In this part I wanted to find out which of 13 crystals of space group Pn-3m that contain oxygen has a density of 10.23 g/cm³, within 0.20 g/cm³. I calculated the density for one candidate at a time with PBEsol in Quantum ESPRESSO 7.5. The table below lists the mean atomic mass of each candidate, which was already known.

```
candidate  mean atomic mass (u)
LiCu3O2                   38.26
K3LiO2                    26.04
Rb3LiO2                   49.22
Li2O                       9.96
KNa3O2                    23.34
LiAg3O2                   60.42
Na3LiO2                   17.98
Y2O3                      45.16
Na2O                      20.66
Ag2O                      77.25
Cu2O                      47.70
Hg2O                     139.06
NaLi3O2                   12.63
```

I chose the next candidate based on earlier results for crystals of space group Pn-3m that contain oxygen, where a higher mean atomic mass usually comes with a higher density. I started with LiCu3O2, which gave 6.14 g/cm³. The value was too low. I therefore picked Ag2O, with a higher mean atomic mass of 77.25 u, and got 7.34 g/cm³. Because the result was too low, I looked for a higher mean atomic mass and chose Hg2O at 139.06 u. I got 10.22 g/cm³. I took this crystal as the answer, having made three runs.